### Finding the share of Te replaced by Sb that gives Mg2Zn2Hg3Te7 (Cm) the lattice parameter c we want

Here we're looking for the share of Te replaced by Sb that gives Mg2Zn2Hg3Te7 (Cm) a lattice parameter c of 11.047 Å, within 0.003 Å. The calculations are done with PBEsol in the unnamed plane-wave code. We can only run it at 0, 4.76, 7.14 and 14.29 %, so those are the settings to pick from.

Starting at 14.29 %, we get 11.072 Å. Too high on the first try, and that was at the end of the range, so there is nothing further in that direction. We go to 7.14 %, which comes out at 11.045 Å. This is close enough to 11.047 Å, within the tolerance, so the search is done after two runs.